Matching a target elastic constant C12 within crystals that contain scandium

This search goes through 15 crystals that contain scandium to find one with an elastic constant C12 of 20.81 GPa, within 4.00 GPa. The elastic constant C12 is calculated for one candidate at a time, using PBE in Quantum ESPRESSO 7.5. From previous calculations, we already know the mean nearest-neighbour distance of every candidate. They are listed below.

| candidate | structure | mean nearest-neighbour distance (Å) |
|---|---|---|
| ScAl | CsCl type | 2.925 |
| ScInN2 | R-3m | 2.284 |
| Sc3InB | Pm-3m | 2.539 |
| ScGaN2 | P3m1 | 2.006 |
| NaScF4 | R-3m | 2.148 |
| ScBi | rock salt | 3.012 |
| ScInN2 | P-4m2 | 2.131 |
| Sc2AlBiO6 | R-3 | 2.025 |
| Sc2AlN3 | P-3m1 | 2.173 |
| ScN | rock salt | 2.256 |
| ScAuGe | half-Heusler | 2.722 |
| Sc3PbC | Pm-3m | 2.467 |
| ScAlO3 | R3c | 1.928 |
| CsScPBr | R3m | 2.921 |
| KScPBr | R3m | 2.847 |

In earlier results for crystals that contain scandium, the crystals with a lower elastic constant C12 were mostly the ones with a larger mean nearest-neighbour distance, so we use the mean nearest-neighbour distance to guide the search.

1. We start with ScAuGe, which gives 80.20 GPa.
2. To bring the value down, we choose a crystal with a larger mean nearest-neighbour distance, namely ScBi (3.012 Å). The result is 22.18 GPa.

The result falls inside the tolerance, so this crystal is the one we were after.